# Search among crystals that contain scandium for a target mean nearest-neighbour distance

To identify which of 15 crystals that contain scandium had a mean nearest-neighbour distance of 3.14 Å within 0.05 Å, the candidates were calculated individually with PET-OMat-S in UPET 0.3.1.

The table below gives the known mean atomic mass of each candidate.

```
candidate,mean atomic mass (u)
Sc2NbVGa4Sb4 (C222),83
GdScO3 (Pnma),50
Ca2ScVO6 (P4/mmm),27
ScIn3C3 (P-6m2),61
Lu3Sc5Te (P-62m),97
ScAgGe (P-62m),75
ScGaInBN4 (P2/m),37
Sc3Al3Ga2In3BN12 (P3),37
YSc4AlN6 (P4mm),32
Y4MgScRh2 (R-3m),79
YSc3In2N6 (C2/m),45
ScAl2GaN4 (Cm),28
Sc4AlInIr2 (Pmmm),88
ScGa2In3N6 (Cm),51
YScIn2N4 (Pmm2),52
```

The choice of candidates was guided by earlier results for crystals that contain scandium, in which the mean nearest-neighbour distance was mostly larger where the mean atomic mass was higher.

Starting with Sc4AlInIr2, the calculation gave 2.86 Å. Being too low, the result led to the choice of Lu3Sc5Te, a crystal with a higher mean atomic mass of 97 u, which yielded 3.12 Å. With this result the search was complete, as the crystal met the target.